### Progress on a search of films with (001) faces by ionisation energy

Using PBEsol in VASP, we calculate the ionisation energy of 14 films with (001) faces one at a time until we find one at 8.0 eV, within 0.2 eV.

The table below lists the mean nearest-neighbour distance of each candidate, taken from earlier calculations.

| candidate | crystal structure | film | mean nearest-neighbour distance (Å) |
|---|---|---|---|
| BaZrS3(001) | Pnma | 3.5 Å | 2.56 |
| NaReO4(001) | I4_1/a | 5.8 Å | 1.86 |
| Na2Li3F5(001) | – | 10 Å, Na at the surface | 2.00 |
| Na2S(001) | Pnma | 16.6 Å | 2.73 |
| MgTa2O6(001) | P4_2/mnm | 9.2 Å | 1.89 |
| Na5Br2Cl3(001) | C2/m | 12.8 Å | 2.76 |
| LaLuO3(001) | Pnma | 11.6 Å | 2.20 |
| CsReO4(001) | I4_1/amd | 7.3 Å | 1.96 |
| SnF2(001) | P4_12_12 | 12.4 Å | 2.09 |
| AlSiP3(001) | Pnma | 6.1 Å | 2.27 |
| SiGeO4(001) | C2 | 12.7 Å | 1.64 |
| LiBr(001) | – | 14 Å, Li at the surface | 2.65 |
| MgTiO3(001) | C2/m | 6.4 Å | 1.90 |
| Sc2GaN3(001) | I4/mmm | 19.7 Å | 2.13 |

A useful guide comes from earlier results for films with (001) faces: where the mean nearest-neighbour distance is larger, the ionisation energy is mostly lower.

For the first candidate, AlSiP3(001), the result is 5.2 eV.

Too low. We therefore moved to a smaller mean nearest-neighbour distance and took SiGeO4(001), with 1.64 Å. It yields 8.1 eV.

This is within the tolerance, so this crystal is the one sought.